Matching a desired transverse speed of sound within a set of crystals of two elements

Which of 11 crystals of two elements has a transverse speed of sound of 2.71 km/s, within 0.10 km/s? To find out, we calculate the transverse speed of sound of one candidate after another with r2SCAN in the unnamed code. Previous calculations have established the mean nearest-neighbour distance of each candidate. These values are collected here.

| candidate | structure | mean nearest-neighbour distance (Å) |
|---|---|---|
| Si13Ge | R3 | 2.358 |
| NaCu2 | cubic Laves | 2.670 |
| CoPt3 | Cu3Au type | 2.737 |
| ThAg2 | P6/mmm | 2.965 |
| CdO | zinc blende | 2.196 |
| Ta2O5 | Pmmn | 1.901 |
| CuPt8 | I4/mmm | 2.714 |
| SiC7 | P3m1 | 1.578 |
| TaO | Pm-3m | 2.104 |
| IrSb3 | Im-3 | 2.636 |
| LaIn3 | Cu3Au type | 3.370 |

In earlier results for crystals of two elements, crystals with a larger mean nearest-neighbour distance were mostly found to have a lower transverse speed of sound. This is taken into account when selecting the next candidate. The first candidate is CuPt8, and its transverse speed of sound comes out as 1.99 km/s. This is too low, so a crystal with a smaller mean nearest-neighbour distance is next: IrSb3, whose mean nearest-neighbour distance is 2.636 Å. It gives 2.75 km/s. Since this is within the tolerance of the target, no further crystals need to be examined.